For AlN (rock salt), the question is which share of Al replaced by Ga brings the mean nearest-neighbour distance to 2.049 Å, within 0.004 Å. Runs with PBEsol in VASP 6.6.1 settle it. For this question the available settings are 0, 25, 50, 75 and 100 %, and the answer must be drawn from among them.

The search starts at 75 %, where the calculation gives 2.092 Å. The value is too high. Since one run alone does not show which way to go, we make a second at 100 %, which gives 2.111 Å. Drawing a straight line through the last two results, we expect the target at about 18 %. The closest setting we can use is 25 %. It gives 2.047 Å. This lies within the tolerance of the target, so the search ends after three runs.